**MgZnO2 (R3m): setting the band gap by biaxial strain in the (0001) plane**

Goal: find the biaxial strain in the (0001) plane at which MgZnO2 (R3m) has a band gap of 3.792 eV within 0.005 eV, using GLLB-SC calculations in GPAW 26.7.0. Geometries come from an earlier relaxation with PBEsol. Runs are possible only at -2, -1, 0, +1 and +2 %.

First run: 0 %, giving 3.857 eV. One point cannot show which way lowers the value, so a second run is made at -1 %: 3.879 eV. A straight line through the last two runs reaches the target at about +3.0 %. The nearest available setting, +2 %, gives 3.791 eV. This falls within the tolerance, so the search for 3.792 eV ends with three runs.